This search seeks the biaxial strain in the (001) plane at which the volume per atom of BaSrZrTiO6 (F-43m) equals 13.189 Å³ within 0.020 Å³, computed with rigid-ion Morse in LAMMPS. Calculations are available only at -2.4, -1.6, -0.8 and 0 %.

We begin at 0 % and obtain 13.436 Å³.

With the value too high, the next step follows from physics: stretching a crystal usually gives it more volume. Hence -0.8 %, giving 13.316 Å³.

A linear estimate from the last two runs points to about -1.65 %. We run the nearest setting, -1.6 %, and obtain 13.201 Å³.

This is within tolerance of the target, and no further runs are needed.